My aim is a crystal among 14 crystals of space group P6_3mc with a volume per atom of 9.580 Å³, give or take 0.700 Å³. I run PBEsol calculations in VASP 6.6.1 for one candidate after another. The following table lists the known mean atomic mass for each candidate.

<table>
<tr><th>candidate</th><th>mean atomic mass (u)</th></tr>
<tr><td>CeCuSn</td><td>107</td></tr>
<tr><td>TiAlWC</td><td>68</td></tr>
<tr><td>MnFe4W</td><td>77</td></tr>
<tr><td>CdZnS2</td><td>60</td></tr>
<tr><td>CdSe</td><td>96</td></tr>
<tr><td>CeAgSn</td><td>122</td></tr>
<tr><td>NbCrAlC</td><td>46</td></tr>
<tr><td>DyAuSn</td><td>159</td></tr>
<tr><td>RbCdBr3</td><td>88</td></tr>
<tr><td>B4P3N</td><td>19</td></tr>
<tr><td>Al5PC3</td><td>22</td></tr>
<tr><td>GeSn2C</td><td>81</td></tr>
<tr><td>LaAuPb</td><td>181</td></tr>
<tr><td>CeAuSn</td><td>152</td></tr>
</table>

Earlier results for crystals of space group P6_3mc show that those with a higher mean atomic mass mostly have a larger volume per atom, and I used this to guide my choice.

1. I started with CeAuSn. Its volume per atom comes out as 23.944 Å³.
2. The value is above the target. I therefore chose NbCrAlC, with its lower mean atomic mass of 46 u, and got 12.595 Å³.
3. Above target, so the next candidate is Al5PC3, with a lower mean atomic mass of 22 u. It gives 13.161 Å³.
4. The rule of thumb failed for Al5PC3, whose result moved away from the target. The mean atomic mass alone does not settle it, so the search continues. Since the result is too high, I moved to B4P3N, whose mean atomic mass is lower at 19 u. The result is 10.026 Å³.

This crystal meets the target of 9.580 Å³, and I stopped the search here.